### Which share of Ni replaced by Ir gives the target bulk modulus for NiSi2 (fluorite)

The target was a bulk modulus of 186.0 GPa for NiSi2 (fluorite), with a tolerance of 1.0 GPa, and the setting to find was the share of Ni replaced by Ir. All runs used PBEsol in VASP. The set of settings open to calculation was 0, 25, 50 and 75 %, and nothing else.

I started at 25 %, which gave 174.9 GPa. Too low, and one point was not enough to know the direction. A second run at 0 % gave 155.7 GPa.

The last two runs, joined by a straight line, pointed to about 39 %. The closest setting I could use was 50 %, and it gave 181.9 GPa. Still not far enough, though the direction was right, so I continued to 75 %. That gave 188.8 GPa. The target of 186.0 GPa could not be reached with the available settings. It sat between the results for the adjacent settings 50 % and 75 %, neither of which was within the tolerance. 75 % was the closer one, at 188.8 GPa, and linear interpolation suggested about 65 %.